Search for a given band gap in crystals of space group R3m

Question: which of 12 crystals of space group R3m has a band gap of 0.952 eV, within 0.060 eV? The band gap is calculated with r2SCAN+D3(BJ)-ATM in the unnamed code, one candidate at a time.

The mean nearest-neighbour distance of every candidate is known from earlier calculations and listed below.

```
candidate    mean nearest-neighbour distance (Å)
Hg5Te4Se                                    2.78
ZnGaAsS                                     2.37
TiNb4CN4                                    2.17
WTeS                                        2.52
Al2GaIn2As5                                 2.48
Ga2TeSe                                     2.50
Al2GaIn2N5                                  1.94
Ba3TaNbO8                                   2.03
GaSe                                        2.44
Al2GaIn2P5                                  2.39
Ti2Ta2NbSi5                                 2.54
Al2GaIn2Sb5                                 2.69
```

The choice is guided by earlier results for crystals of space group R3m: a larger mean nearest-neighbour distance has mostly come with a smaller band gap.

The first candidate, Al2GaIn2P5, gives 1.542 eV.

To come down, the next choice is Ga2TeSe, whose mean nearest-neighbour distance of 2.50 Å is larger. It gives 0.923 eV.

This crystal fits the target, so the search stops here.